In this exercise, we look for the pressure at which GaCuSe2 (chalcopyrite) has a volume per atom of 21.4 Å³, to within 0.2 Å³. The calculations use r2SCAN in the unnamed code. The settings you can choose from are 0, 1.8, 9, 18 and 45 GPa, and nothing in between can be run.

We start at 0 GPa and get 21.8 Å³. At this point the result is too high, and pressure lowers the volume per atom. The search therefore continues with 9 GPa, which yields 19.7 Å³. The linear estimate from the last two runs is about 1.7 GPa. Of the available settings, 1.8 GPa is nearest. It gives 21.3 Å³. This lies within the tolerance of the target, so no further runs are needed.